This entry records the search for the pressure at which the density of TaSbO5 (I4mm) reaches 5.283 g/cm³, within 0.020 g/cm³. Each run is a PBEsol calculation performed in VASP. Calculations are available only at the following settings: 0, 2.5, 5, 7.5 and 10 GPa.

The initial setting is 0 GPa, and the corresponding result is 4.890 g/cm³.

So far the result is too low. It is known that pressure raises the density. The search therefore moves to 5 GPa, which yields 5.086 g/cm³.

A linear estimate based on the last two results places the target near 10.0 GPa. The closest setting that can be used is 10 GPa, and it yields 5.290 g/cm³.

The result is within the tolerance, so no further run is needed. In total, three runs were made.